The question here is which of 9 crystals that contain cadmium reaches a band gap of 2.00 eV, give or take 0.06 eV. We calculated the band gap one candidate at a time, using HSE06@PBE in GPAW. Before these calculations, the crystal structures had been relaxed with PBEsol.

To guide the search, the table shows the known mean atomic mass of each candidate.

| candidate | mean atomic mass (u) |
|---|---|
| Cd2SnO4 (Pbam) | 58.2 |
| Cd5SeS4 (Cm) | 76.9 |
| Zn2CdTe3 (P6_3mc) | 104.3 |
| Mg2ZnCdO4 (R-3m) | 36.3 |
| Ga2CdSe4 (Aem2) | 81.1 |
| Cd2Ag2AsPO8 (Amm2) | 48.2 |
| Cd3TeSe2 (Cm) | 103.8 |
| Cd4SiS6 (Cc) | 60.9 |
| MgAlIn3CdO8 (R3m) | 45.4 |

Previous results for crystals that contain cadmium suggest that the mean atomic mass and the band gap tend to move in opposite directions: a higher mean atomic mass mostly means a smaller band gap. We let this guide our choice.

We started with Cd2Ag2AsPO8, which gives 2.18 eV. This is too high, so next we tried a crystal with a higher mean atomic mass: Cd2SnO4, whose mean atomic mass is 58.2 u. It gives 1.99 eV. This matches 2.00 eV within the tolerance, so the search is over.